Finding the biaxial strain in the (10-10) plane at which ScGaInN3 (P3m1) reaches a target band gap

Target: a band gap of 2.90 eV ± 0.01 eV for ScGaInN3 (P3m1). Runs with HSE06 in VASP vary the biaxial strain in the (10-10) plane until the target is met. A prior relaxation with PBEsol supplies the structures used here. Runs are possible only at -2.4, -1.6, -0.8 and 0 %.

The first run, at −1.6 %, gives 2.93 eV. That is too high. One run does not show which way to go, so a second run follows at −2.4 %. It gives 2.96 eV. The linear estimate from the last two runs is about −0.80 %. We run at −0.8 %, the closest available setting, and get 2.90 eV. With this result inside the tolerance, the search ends. It takes three runs in all.